At which pressure does the volume per atom of Fe2NiPd (P3m1) come to 11.85 Å³, within 0.07 Å³? This is determined by calculations with PBEsol in VASP. Calculations are restricted to the settings 0, 5, 10 and 15 GPa.

The first run, at 0 GPa, gives 12.12 Å³.

The result so far is too high, and pressure lowers the volume per atom. On that basis the search continues with 5 GPa, which returns 11.84 Å³.

This is within tolerance of the target, and the search ends.

From the runs, the setting for exactly 11.85 Å³ is estimated by interpolation at about 4.82 GPa.